Task: find which of 16 crystals of four elements has a minimum direct gap of 3.1 eV, within 0.1 eV. Minimum direct gap is calculated one candidate at a time with HSE06@PBE in GPAW. Geometries come from an earlier relaxation with PBEsol. The candidates, with their known mean atomic mass:

```
candidate           mean atomic mass (u)
MgAgPO4 (Cmcm)                        32
RbKAs2F12 (P-1)                       31
HfGe2SnO6 (P4/mmm)                    54
Al4GaBN6 (P3m1)                       23
AlGa2InAs4 (Pm)                       73
AlB2SbP2 (I-4m2)                      39
BaHfGa2O6 (I-42m)                     55
InAsOF5 (C2/m)                        38
CdSn2PbS4 (C2/m)                      86
SiGeSnO6 (P2)                         35
NaLiNb2O6 (R32)                       31
CaMg2CdS4 (Cm)                        41
KGaSnO4 (P6_3)                        42
Al4GaInP6 (C222)                      40
Mg2Zn3CdO6 (P3m1)                     38
Ba2LiGaO4 (P4/mmm)                    52
```

For crystals of four elements, earlier results link a higher mean atomic mass to a smaller minimum direct gap in most cases. This trend guides which candidate comes next.

The first candidate is Ba2LiGaO4, with a minimum direct gap of 3.3 eV. HfGe2SnO6 follows, chosen for its higher mean atomic mass of 54 u. Result: 3.1 eV. This is close enough to 3.1 eV. The crystal sought has been found after two runs.